# Finding the strain along [001] under uniaxial stress that gives GaCuW2O8 (P2) the wanted density

Using r2SCAN+D3(BJ) in the unnamed code, I search for the strain along [001] under uniaxial stress at which the density of GaCuW2O8 (P2) equals 8.293 g/cm³, within 0.006 g/cm³. I can only run the calculation at the following settings: -3.6, -2.4, -1.2 and 0 %.

At 0 % the calculation gives 8.216 g/cm³. My result is too low at this point. Since stretching a crystal usually lowers its density, the next setting should be -2.4 %. It gives 8.275 g/cm³. If I draw a straight line through the last two results, it meets the target near -3.1 %. I run the closest available setting, -3.6 %, and obtain 8.303 g/cm³. I have to stop here without a setting that works. The target, 8.293 g/cm³, falls between the results for -3.6 % and -2.4 %, and these are adjacent settings. The nearer result belongs to -3.6 % (8.303 g/cm³). Linear interpolation gives about -3.2 % for the target.